Mean nearest-neighbour distance of Y2Sc2Ga2InN7 (Imm2) as a function of biaxial strain in the (010) plane

The aim is to set the biaxial strain in the (010) plane so that Y2Sc2Ga2InN7 (Imm2) reaches a mean nearest-neighbour distance of 2.18 Å, to within 0.01 Å. Calculations with r2SCAN in the unnamed plane-wave code are used for this. Bear in mind that the runs are limited to -1, 0, +1 and +2 %.

We start at 0 %. The result is 2.21 Å. The current value is too high. It is known that stretching a crystal usually moves its atoms apart. This points towards -1 %, which gives 2.18 Å. This is within the tolerance, so the search ends.